For TaCr5N6 (P-6m2), we look for the pressure that gives a mean nearest-neighbour distance of 2.0382 Å within 0.0010 Å. The mean nearest-neighbour distance is calculated with PBE, using VASP 6.6.1. Only the following settings can be used in a run: 0, 3, 6 and 12 GPa.

Starting at 0 GPa, the calculation gives 2.0498 Å. The next run uses 3 GPa and gives 2.0437 Å. This choice follows from two facts: the value so far is too high, and pressure usually brings the atoms closer together. A linear estimate from the last two runs puts the target near 5.7 GPa. We use the closest available setting, 6 GPa. It gives 2.0378 Å. The result meets the target of 2.0382 Å within the tolerance. The search stops here.